Calculations with PBE+D3(BJ) in the unnamed code were used to find the biaxial strain in the (10-10) plane at which the volume per atom of VWS4 (P-6m2) came to 17.15 Å³, to within 0.09 Å³. Runs were available for -3, -1.5, 0, +1.5 and +3 %, and only for these.

The run at 0 % came first and yielded 16.94 Å³. The value so far was too low. Because stretching a crystal usually gives it more volume, the next run used +3 %, which gave 17.83 Å³. The target lay between the results at 0 % and +3 %, so +1.5 %, between them, was run next. It gave 17.39 Å³. For the target of 17.15 Å³, the search stopped at the neighbouring settings 0 % and +1.5 %, whose results lay on opposite sides of it and outside the tolerance. Of these, 0 % came closer, with 16.94 Å³. A straight-line estimate between the two gave about +0.7 %.